At what pressure is the lattice parameter a of ScInGe2Te5 (P3m1) equal to 4.11 Å, within 0.01 Å? We settle this with rev-vdW-DF2 calculations in Quantum ESPRESSO. Calculations can be done at 0, 1, 2 and 4 GPa and at no other settings.

A first run at 0 GPa comes out at 4.14 Å.

We are too high at the moment. Recall that pressure usually shortens the lattice parameters. Following that, we try 2 GPa next, which gives 4.07 Å.

Drawing a straight line through the last two results, we expect the target at about 0.9 GPa. At 1 GPa, the nearest setting we can use, the result is 4.11 Å.

This lands close enough to 4.11 Å, and we stop.